SevenNet-l3i5 calculations in SevenNet 0.13.0 are used to find, among 12 crystals of space group Pm-3m, one with a volume per atom of 12.77 Å³. A result within 0.40 Å³ counts as a match. Candidates are calculated one by one.

For all candidates, the mean atomic mass is known in advance. It is listed here.

\begin{tabular}{lr}
\hline
candidate & mean atomic mass (u) \\
\hline
Pt4Se3S & 131.16 \\
Mn4N & 46.75 \\
Ho3ScN4 & 74.47 \\
Sr4Te3Se & 101.53 \\
HfIn3N4 & 72.37 \\
As & 74.92 \\
Zn3PbS4 & 66.45 \\
GaW3C & 126.65 \\
Zr4C3N & 51.87 \\
Fe3NiO4 & 36.28 \\
TiAl3N4 & 23.11 \\
Ti3NbN4 & 36.57 \\
\hline
\end{tabular}

Earlier results for crystals of space group Pm-3m show that a higher mean atomic mass mostly goes with a larger volume per atom. This guides the choice of candidates.

Sr4Te3Se is calculated first. It gives 36.36 Å³. Too high. TiAl3N4 is chosen next for its lower mean atomic mass of 23.11 u. The result is 8.88 Å³. The last two points, joined by a straight line, reach the target near a mean atomic mass of 34.21 u. Fe3NiO4 is the nearest candidate left (36.28 u). It gives 10.41 Å³. Linear estimate from the last two results: mean atomic mass of about 56.59 u. Nearest remaining candidate: Zr4C3N, at 51.87 u. Result: 12.98 Å³. The search ends with this crystal, after four runs. Its result is within the tolerance.